Search over the biaxial strain in the (001) plane for NaF (rock salt), target strain normal to the plane -0.63 %, tolerance 0.07 %. Method r2SCAN, program VASP. The calculations can be done at -2, -1, +1 and +2 % and at no other settings.

First run at -2 %: 0.82 %. So far the value is too high. The next run uses +1 %, chosen because a crystal that is stretched in a plane usually gets thinner across it. It gives -0.35 %. The last two runs, joined by a straight line, put the target near +1.7 %. At +2 %, the nearest setting, the result is -0.59 %. That meets the target -0.63 % within tolerance. Search stopped after three runs.